Biaxial strain in the (0001) plane required for a given in-plane stress in Lu2O3 (P-3m1)

At what biaxial strain in the (0001) plane does the in-plane stress of Lu2O3 (P-3m1) come to 3.1 GPa, within 0.4 GPa? Calculations with PET-OMat-S in UPET answer this. The runs are restricted to -1.5, -0.75, +0.75 and +1.5 %.

The search starts at +0.75 %, with 2.2 GPa. The result is too low, and because more stretching needs more tensile stress, the correction points toward +1.5 %. The run there gives 4.3 GPa. The target of 3.1 GPa falls between the results of the neighbouring settings +0.75 % and +1.5 %, and the search ends without a setting that meets it. Linear interpolation suggests about +1.07 %. Of the two, +0.75 % is closer, with 2.2 GPa.